Searching among crystals that contain arsenic for a given minimum optical phonon frequency

Among 8 crystals that contain arsenic, which reaches a minimum optical phonon frequency of 97 cm⁻¹ to within 2 cm⁻¹? Unnamed-code calculations with r2SCAN+D4, one candidate at a time, will tell. Previous calculations provide the volume per atom for each candidate, shown in the table.

| candidate | volume per atom (Å³) |
|---|---|
| Al3BAs4 (P-43m) | 20.2 |
| Ga2AsP (R3m) | 21.2 |
| AlInSbAs (P3m1) | 28.6 |
| MgBe2As2 (P-3m1) | 15.7 |
| In2AsP (P3m1) | 26.8 |
| AlGa3As2P2 (Cm) | 21.3 |
| Al2AsP (R3m) | 21.5 |
| In2AsP (R3m) | 26.8 |

Among crystals that contain arsenic, a larger volume per atom has mostly gone with a lower minimum optical phonon frequency in earlier results, and the search uses this. Starting with Al3BAs4, the minimum optical phonon frequency comes out at 113 cm⁻¹. Too high, so next comes a crystal with a larger volume per atom: Al2AsP, at 21.5 Å³. It gives 96 cm⁻¹. The crystal fits the target 97 cm⁻¹. The search is finished.